A screen of films that contain oxygen for a chosen ionisation energy

Here the aim was an ionisation energy of 7.78 eV, within 0.20 eV, among 15 films that contain oxygen. Each candidate was calculated in turn at the PBE+rVV10L level in VASP 6.6.1. Prior to these calculations, all structures were relaxed with PBEsol.

As a starting point, the following table gives the band gap of each candidate from earlier calculations.

\begin{tabular}{lrrr}
\hline
candidate & crystal structure & film & band gap (eV) \\
\hline
ScGa2InO6(10-10) & P-3m1 & 8.6 Å & 1.859 \\
ZrGeO4(001) & I4\_1/a & 10.5 Å & 3.853 \\
SiO2(001) & P4\_32\_12 & 5.3 Å & 3.239 \\
GeO2(0001) & P3\_221 & 19.0 Å & 3.371 \\
Li2O(111) & – & 13 Å, Li at the surface & 2.866 \\
LiInO2(100) & I4\_1/amd & 8.7 Å & 1.915 \\
SrMg4PbC2O2(11-20) & – & 8 Å, Pb at the surface & 0.528 \\
ZnO(10-10) & wurtzite & 11.2 Å & 0.864 \\
ZrHfO4(010) & Pc & 10.1 Å & 3.430 \\
Mg2ZnO3(10-10) & P-3m1 & 5.2 Å & 1.278 \\
Cu2O(111) & Pn-3m & 9.8 Å & 0.538 \\
MgZr2O5(001) & Cmcm & 10.4 Å & 3.693 \\
Al2O3(001) & C2/m & 21.9 Å & 2.856 \\
CoSbO4(110) & Imma & 6.3 Å & 0.568 \\
MgGeO3(0001) & R-3 & 13.8 Å & 3.764 \\
\hline
\end{tabular}

For films that contain oxygen, earlier results indicate that the ionisation energy is mostly higher where the band gap is larger. This served as a guide in the search.

Starting with ScGa2InO6(10-10), we obtain an ionisation energy of 6.36 eV. The result falls short of the target. Moving to a larger band gap, we calculated SiO2(001) (3.239 eV) and obtained 7.90 eV. No other candidates were needed, because this crystal meets the target of 7.78 eV within the tolerance.